The aim is to determine the biaxial strain in the (100) plane for which SnPb2O4 (P4_2/mbc) attains a mean nearest-neighbour distance of 2.1449 Å, within a tolerance of 0.0006 Å. The calculations are carried out in VASP with PBE. Calculations are available only at the following settings: -2.4, -1.2, 0, +1.2 and +2.4 %.

The search begins at +2.4 %, where the result is 2.1479 Å. So far the result is too high. It is known that stretching a crystal usually moves its atoms apart. The search therefore moves to +1.2 %, which yields 2.1446 Å. With this result inside the tolerance, the search is complete after two runs.